The question addressed is which of 9 crystals that contain sulfur has a band gap of 3.22 eV, within 0.09 eV. The band gap is calculated one candidate at a time with HSE03 in VASP 6.6.1. Prior to these calculations, all structures were relaxed with HSE06. Each candidate is listed below with its mean atomic mass, which was known beforehand.

```
candidate    structure  mean atomic mass (u)
Mg3ZnSe2S2        Cmm2                  45.0
Mg3ZnSe2S2          Pm                  45.0
Ba2Ca2BiSbS       I4mm                 102.5
Ba2Ca2BiPS        I4mm                  89.5
CaAg2S2          P-3m1                  64.0
ScCuS2            R-3m                  43.2
Cu2ZnSnS4        I-42m                  54.9
Mg3ZnS4          P-43m                  33.3
Ba2Ca2BiAsS       I4mm                  95.8
```

Among crystals that contain sulfur, a higher mean atomic mass has mostly been found together with a smaller band gap in earlier results. The choice of the next candidate is guided by this.

A first calculation was made for Ba2Ca2BiAsS, giving 0.87 eV.

The value is too low. The search moves to a lower mean atomic mass. For Mg3ZnSe2S2 (Cmm2), with 45.0 u, the result is 3.24 eV.

This is the crystal that was looked for, and no further candidates are examined. In total, two runs were required.